We searched 15 crystals of space group C2 that contain phosphorus for a formation energy of -0.767 eV/atom (tolerance 0.030 eV/atom), calculating one candidate after another with PBE in GPAW 26.7.0. For each candidate, the volume per atom from earlier calculations is as follows:

| candidate | volume per atom (Å³) |
|---|---|
| Nb8AsP7 | 16.18 |
| CsCrP2Te7 | 39.96 |
| Al3InB2As4P2 | 20.10 |
| Sb2AsPO10 | 13.44 |
| Al5Sb2AsP2 | 24.73 |
| Zn2Ge2As3P | 22.70 |
| Mg2Ge2AsP3 | 23.30 |
| Mg2Ge2As3P | 24.77 |
| NaFeP2S7 | 24.29 |
| Nb4AsP3 | 16.39 |
| Al5Sb2As2P | 25.35 |
| Nb6As5P | 17.39 |
| Zn2GeP2Br2 | 25.61 |
| ZnAl2P2I2 | 28.52 |
| Zn2GeP2I2 | 28.32 |

The choice is guided by earlier results for crystals of space group C2 that contain phosphorus: in these, a larger volume per atom usually comes with a higher formation energy.

We began with Al5Sb2As2P, which gives -0.368 eV/atom.

The value is too high, so the next candidate, Nb6As5P, has a smaller volume per atom (17.39 Å³). It yields -0.749 eV/atom.

This is the crystal sought, so the search ends here.